### The share of P replaced by Sb that gives Na3P (I4/mmm) a chosen mean nearest-neighbour distance

This search looks for the share of P replaced by Sb that brings the mean nearest-neighbour distance of Na3P (I4/mmm) to 3.010 Å. A deviation of up to 0.007 Å is accepted. All runs use PET-MAD-S 1.6 in UPET. Only the settings 0, 33.3, 66.7 and 100 % were available for the runs.

The starting point is 66.7 %. It gives 3.025 Å. The value exceeds the target. A second run at 0 % is needed to find the direction. It yields 2.987 Å. The last two runs suggest, on a straight line, a setting of about 40 %. The closest available choice is 33.3 %, which gives 3.007 Å. This value meets the target of 3.010 Å within the tolerance. The search is complete.